Finding the share of N replaced by P that gives GaN (zinc blende) the wanted density

The task here is to find the share of N replaced by P at which GaN (zinc blende) has a density of 5.2 g/cm³, allowing 0.1 g/cm³ either way. The calculations use PBE in VASP. The settings at which I am able to carry out runs are 0, 25, 62.5, 75 and 100 %.

A run at 75 % comes first, and it yields 4.4 g/cm³.
The value is too low. With only one run I cannot tell in which direction to move, so I try 100 % next and obtain 4.0 g/cm³.
The linear estimate from the last two runs puts the target at about 25 %. The nearest setting I can use is 25 %, and there I get 5.3 g/cm³.
This is within the tolerance, so the search ends here.

I collect every run described above in the following table, in the order in which they were made.

```json
[
  {"share replaced (%)": 75, "density (g/cm³)": 4.4},
  {"share replaced (%)": 100, "density (g/cm³)": 4.0},
  {"share replaced (%)": 25, "density (g/cm³)": 5.3}
]
```